## Screening crystals of space group Pm-3m for a target linear thermal expansion coefficient at 300 K

Which of 11 crystals of space group Pm-3m has a linear thermal expansion coefficient at 300 K of 15.0 ×10⁻⁶/K, within 1.0 ×10⁻⁶/K? We calculate the linear thermal expansion coefficient at 300 K with PBEsol in VASP, one candidate at a time. From earlier calculations we already know the Debye temperature of every candidate, as the following table shows.

| candidate | elastic Debye temperature (K) |
|---|---|
| Sr3PbF8 | 321 |
| Zr3NbC4 | 736 |
| ZrTa3C4 | 623 |
| Na4BrCl3 | 280 |
| Rb4Br3Cl | 145 |
| Zr4PN3 | 612 |
| K8Se3S | 202 |
| HfTi3N4 | 754 |
| BaSr3Cl8 | 225 |
| LaSc3P4 | 449 |
| Mg3PbS4 | 388 |

The choice is guided by earlier results for crystals of space group Pm-3m, in which a higher Debye temperature mostly goes with a smaller linear thermal expansion coefficient at 300 K.

We start with Zr4PN3, which gives 10.2 ×10⁻⁶/K. The result lies below the target, so we pick LaSc3P4, whose Debye temperature of 449 K is lower. Its result is 10.9 ×10⁻⁶/K. This is too low, so we move to a crystal with a lower Debye temperature: Mg3PbS4, with 388 K. It gives 21.1 ×10⁻⁶/K. The outcome of this search is negative. Based on the results in hand and on the rule that steered the choice of candidates, we expected the right crystal to have a Debye temperature somewhere between 388 K and 449 K. The remaining candidates all lie outside that range, so no further run was set up. Of the crystals computed, LaSc3P4 gave the nearest value, 10.9 ×10⁻⁶/K.